**Adjusting the thickness of a hydrogen-capped film with (001) faces to obtain a target electron affinity for Si2Ge (C2/c)**

To locate the thickness of a hydrogen-capped film with (001) faces giving an electron affinity of 3.62 eV (within 0.01 eV) for Si2Ge (C2/c), a series of AM05 calculations was run in SIESTA. All crystal structures had been relaxed with PBE before these calculations. The grid of settings comprised 6.5, 9.7, 12.9 and 16.2 Å only.

The first run, at 12.9 Å, gave 3.59 eV.

A second run was needed to determine the direction, because the value was too low. At 16.2 Å it gave 3.62 eV.

This agreed with the target of 3.62 eV within the tolerance, and no more runs were needed after two runs.